Looking for a target electron affinity among films with (001) faces that contain oxygen

Using PBEsol in Quantum ESPRESSO 7.5, we calculate the electron affinity of 8 films with (001) faces that contain oxygen one by one until one comes within 0.2 eV of 5.6 eV. Here is the band gap of each candidate, taken from earlier calculations.

<table>
<tr><th>candidate</th><th>crystal structure</th><th>film</th><th>band gap (eV)</th></tr>
<tr><td>CaMgO4(001)</td><td>P2_1/c</td><td>10.3 Å</td><td>3.076</td></tr>
<tr><td>Ti2GeO6(001)</td><td>C2</td><td>17.8 Å</td><td>3.455</td></tr>
<tr><td>GeSnO4(001)</td><td>P2_1/c</td><td>7.4 Å</td><td>0.931</td></tr>
<tr><td>MgTa2O6(001)</td><td>P4_2/mnm</td><td>4.6 Å</td><td>1.602</td></tr>
<tr><td>SrMgO2(001)</td><td>Pnma</td><td>5.4 Å</td><td>2.688</td></tr>
<tr><td>LiAlO2(001)</td><td>P4_12_12</td><td>9.4 Å</td><td>3.824</td></tr>
<tr><td>NaClO3(001)</td><td>P2_1/m</td><td>12.4 Å</td><td>4.985</td></tr>
<tr><td>AgReO4(001)</td><td>I4_1/a</td><td>8.5 Å</td><td>1.938</td></tr>
</table>

In earlier results for films with (001) faces that contain oxygen, the crystals with a smaller electron affinity were mostly the ones with a larger band gap, so we use the band gap to guide the search.

The first candidate is LiAlO2(001), and its electron affinity comes out as 2.5 eV. Too low, so the next candidate should have a smaller band gap. We take MgTa2O6(001) (1.602 eV) and get 5.7 eV. So this crystal matches within the tolerance, and the search stops here.